For Ga3InTe2Se2 (P3m1), the biaxial strain in the (0001) plane giving a mean nearest-neighbour distance of 2.573 Å within 0.001 Å is located with PBE+D3(BJ) calculations in VASP. Calculations are available only at -4.5, -3, -1.5 and 0 %.

Starting at 0 %, the result is 2.583 Å.

−1.5 % is chosen next because the value is too high and stretching a crystal usually moves its atoms apart. It gives 2.573 Å.

The target of 2.573 Å is thus met within tolerance, after two runs.